Choice of a crystal with a prescribed band gap from crystals that contain cadmium

The question here is which of 10 crystals that contain cadmium has a band gap of 1.59 eV, within 0.08 eV. I calculated the band gap for one candidate at a time with HSE06@PBE in GPAW 26.7.0. Before these calculations, I relaxed the crystal structures with r2SCAN. Below, each candidate is listed with its mean atomic mass, which is already known.

<table>
<tr><th>candidate</th><th>structure</th><th>mean atomic mass (u)</th></tr>
<tr><td>Mg3ZnBe2Cd2S8</td><td>P2</td><td>40</td></tr>
<tr><td>ZnCd5SeS5</td><td>P2</td><td>72</td></tr>
<tr><td>MgZn4CdTe6</td><td>Cm</td><td>97</td></tr>
<tr><td>CsCdF3</td><td>cubic perovskite</td><td>60</td></tr>
<tr><td>ZnCdSe2</td><td>P-4m2</td><td>84</td></tr>
<tr><td>Cd2AgCCl</td><td>P4/mmm</td><td>76</td></tr>
<tr><td>Mg2Cd2HgSe5</td><td>C2</td><td>87</td></tr>
<tr><td>CdSnO3</td><td>Pnma</td><td>56</td></tr>
<tr><td>CdS</td><td>P6_3mc</td><td>72</td></tr>
<tr><td>InCdS2Br</td><td>C2/m</td><td>74</td></tr>
</table>

In earlier results for crystals that contain cadmium, those with a higher mean atomic mass mostly had a smaller band gap. I relied on this when choosing the next candidate.

I began with Mg3ZnBe2Cd2S8, which gave 3.65 eV. With the result too high, a higher mean atomic mass was called for, and ZnCd5SeS5 (72 u) came next, giving 1.95 eV. I estimated the required mean atomic mass at about 79 u with a straight line through the last two points. Cd2AgCCl, at 76 u, was the closest match left and gave 1.52 eV. Its value matches the target of 1.59 eV within the tolerance, so this is the crystal I was looking for.